In this example we search 10 crystals with the half-Heusler structure that contain silicon for a Grüneisen parameter of 1.35, allowing 0.04, and we calculate the Grüneisen parameter of one candidate at a time with PET-OMAD-S in UPET. Before starting, we list the bulk modulus of each candidate, which is known from earlier calculations.

```
candidate,bulk modulus (GPa)
RuWSi,235.45
TiNiSi,154.22
LiGaSi,61.27
TiPtSi,179.37
HfPdSi,168.97
LiInSi,50.57
HfPtSi,155.49
VCoSi,195.69
NbRuSi,188.43
PtIrSi,243.21
```

Among crystals with the half-Heusler structure that contain silicon, a higher bulk modulus has mostly gone together with a larger Grüneisen parameter in earlier results. We use this trend to decide which candidate to try next.

The first candidate is PtIrSi, and the calculation gives a Grüneisen parameter of 2.27. Since the result is too high, LiGaSi comes next. Its bulk modulus of 61.27 GPa is lower. The calculation gives 1.29. To raise the result, a candidate with a higher bulk modulus is selected: TiNiSi (154.22 GPa), giving 1.37. The result lies close enough to the target of 1.35, and this crystal is therefore the one sought.